Finding the right share of Si replaced by Ge for a target mean nearest-neighbour distance of Si (diamond)

The question here: at what share of Si replaced by Ge does the mean nearest-neighbour distance of Si (diamond) reach 2.4519 Å, within 0.0050 Å? We answer it with Tersoff calculations in LAMMPS. In this set of calculations, runs are possible at 0, 12.5, 50, 87.5 and 100 % and nowhere in between.

Our first calculation is at 0 %, and it gives 2.3521 Å. We started at the edge of the range and landed too low. From here the search can only go one way, so we try 12.5 %. This gives 2.3594 Å. The direction was right, but we are not there yet. At 87.5 %, further on, we get 2.4246 Å. Still short of the target, so we push on to 100 %, which gives 2.4495 Å. This lands close enough to 2.4519 Å, and we stop.